Calculations with r2SCAN+rVV10 in VASP are used to find the biaxial strain in the (010) plane at which the band gap of Nb2O5 (Pmmn) is 2.73 eV, within 0.01 eV. All values refer to crystal structures that had been relaxed with r2SCAN in an earlier step. The available runs are restricted to 0, +0.75, +1.5 and +2.25 %, and no intermediate settings can be computed.

The search begins at 0 %, where the value is 2.69 eV. The search began at an extreme of the available settings. The value obtained there was too low, which leaves only settings on one side. Of these, +1.5 % is taken next and gives 2.77 eV. The straight line through the two most recent results meets the target at roughly +0.75 %. At +0.75 %, the nearest setting that can be used, the calculation gives 2.73 eV. The result is within the tolerance, so the search is complete after three runs.